# Which share of Ti replaced by Ge gives TiO2 (P6_3/mmc) the wanted lattice parameter a

Runs with PET-MAD-S 1.6 in UPET were used to locate the share of Ti replaced by Ge at which the lattice parameter a of TiO2 (P6_3/mmc) equals 5.7547 Å to within 0.0200 Å. We can run the calculations at 0, 25, 50, 75 and 100 % and at no other setting.

The first run is at 75 % and gives 5.6632 Å. The result lies below the target, so a second point is needed to find the direction. At 25 % the value is 5.8203 Å.

Linearly, the last two runs point to about 46 %. The nearest setting is 50 %, and the calculation there gives 5.7613 Å. The value is acceptably close to 5.7547 Å, so no further runs are needed.